Which of 11 crystals of space group C222 has a minimum direct gap of 1.442 eV, within 0.200 eV? We calculated the minimum direct gap with HSE06 in VASP, one candidate at a time. Prior to these calculations, the geometries were relaxed with r2SCAN. The known values of the mean atomic mass for the candidates are given in the following table.

```
candidate     mean atomic mass (u)
HfSi3O8                         33
Y2Sc5AlN8                       34
Sc4Cu2AsPSe4                    61
ScNb2GaO8                       36
Ga4Cu2AsPSe4                    69
ScNb2AlO8                       32
Ti2GeO6                         29
ZrHfTi2O8                       41
HfTi3O8                         38
GeC2O6                          21
Zr2HfSiO8                       43
```

For crystals of space group C222, earlier results indicate that the minimum direct gap is mostly smaller where the mean atomic mass is higher. The search made use of this relation. For HfTi3O8, the first candidate, the calculation yields 3.745 eV. With the value above the target, the search moved to Sc4Cu2AsPSe4, a crystal with a higher mean atomic mass (61 u), which gives 1.450 eV. As this value matches the target within the tolerance, the search ends with this crystal, after two runs in total.